I search 10 crystals of space group Pm that contain oxygen for a density of 5.378 g/cm³, within 0.200 g/cm³, calculating each candidate in turn with PBEsol in VASP.

The mean atomic mass of all candidates is known beforehand. It is given in the following table.

```
candidate,mean atomic mass (u)
Al4C2SO,22.5
LaScTiBiO6,53.7
LaLu2YO6,67.4
TaNb2VO8,45.5
MgCd3Sn2O8,51.9
KNaH2O2,16.0
TiSi2GeO8,25.4
Y4S3O3,50.0
MgZn2CuO4,35.3
Li2TeH2O,26.6
```

I choose the next candidate using a trend seen earlier for crystals of space group Pm that contain oxygen: where the mean atomic mass is higher, the density is mostly higher as well.

1. The search begins with Li2TeH2O. Its density is 3.387 g/cm³.
2. Below the target. A crystal with a higher mean atomic mass comes next, TaNb2VO8 with 45.5 u, giving 6.682 g/cm³.
3. The straight line through the last two results crosses the target at a mean atomic mass near 38.0 u. The nearest candidate still open is MgZn2CuO4, with 35.3 u, and its result is 4.998 g/cm³.

No untried candidate has a mean atomic mass in the window from 35.3 u to 45.5 u, which is where the results and the search rule point. I therefore end the search after three runs. The nearest value came from MgZn2CuO4: 4.998 g/cm³.